### Matching a desired elastic constant C44 within a set of crystals that contain titanium

Which of 12 crystals that contain titanium has an elastic constant C44 of 62 GPa, within 4 GPa? We answer this by calculating candidates one by one with PBE in CP2K. Earlier calculations give the volume per atom for every candidate, as listed in the following table.

\begin{tabular}{lrr}
\hline
candidate & structure & volume per atom (Å³) \\
\hline
Ba2HfTiS6 & Fm-3m & 23.978 \\
TiSi2C3 & I-4m2 & 11.400 \\
Ti2Ni & antifluorite & 16.703 \\
Ti2AlN & P6\_3/mmc & 13.238 \\
TiZn2GeO6 & R3 & 10.320 \\
CaTiO3 & cubic perovskite & 11.744 \\
NaLaTi2O6 & P4/mmm & 11.929 \\
TiNbMo2 & Heusler & 16.436 \\
TiFe & CsCl type & 12.938 \\
TiAl & P4/mmm & 16.243 \\
ZrTiC2 & P4/mmm & 11.803 \\
ZrTiPb2O6 & P4/mmm & 13.642 \\
\hline
\end{tabular}

Since earlier results for crystals that contain titanium show that a larger volume per atom mostly goes with a lower elastic constant C44, this trend serves as a guide in the search. We begin with Ti2AlN, which gives 128 GPa. This is too high, so we turn to a crystal with a larger volume per atom: Ti2Ni, with 16.703 Å³. It gives 7 GPa. Joining the two most recent results by a straight line, the target should lie at a volume per atom of roughly 15.128 Å³. We therefore try TiAl (16.243 Å³) and obtain 111 GPa. Since the result is too high, we move to TiNbMo2, whose volume per atom of 16.436 Å³ is larger. Its result is 28 GPa. Here the search comes to an end without success. According to the guiding rule and the values computed so far, the wanted crystal should have a volume per atom from 16.243 Å³ to 16.436 Å³, but no untried candidate lies in that range. The nearest result was that of TiNbMo2, 28 GPa.